This section identifies which of 12 crystals that contain lithium has a band gap of 4.182 eV, within 0.100 eV. We calculated candidates one by one with PBE in CP2K. All structures were first relaxed with PBEsol. The table lists the mean atomic mass of each candidate, which was already known.

| candidate | mean atomic mass (u) |
|---|---|
| Li2SiSnCO7 (P2_1/m) | 23.7 |
| LiMo6Se8 (R-3) | 81.0 |
| Li2NbSbO6 (R3) | 32.5 |
| NaLiY2Se4 (C2/m) | 65.5 |
| NaLiTa2O6 (R32) | 48.8 |
| Li3V3SeS5 (Cm) | 34.4 |
| Li5BiO (F-43m) | 37.1 |
| Li8TiO6 (P6_3cm) | 13.3 |
| LiGa4Fe6 (R-3m) | 56.4 |
| LiNbO3 (R3c) | 29.6 |
| LiMg14Hf (Amm2) | 32.9 |
| Li2GaRh (F-43m) | 46.6 |

For crystals that contain lithium, earlier results show that the band gap is mostly smaller where the mean atomic mass is higher. The search made use of this.

We began with LiMo6Se8, which gives 0.000 eV. The result falls short of the target. Li3V3SeS5, with its lower mean atomic mass of 34.4 u, gives 0.000 eV. The value is too low. The next candidate, Li8TiO6, has a lower mean atomic mass of 13.3 u and gives 4.167 eV. This crystal meets the target of 4.182 eV, and the search ends.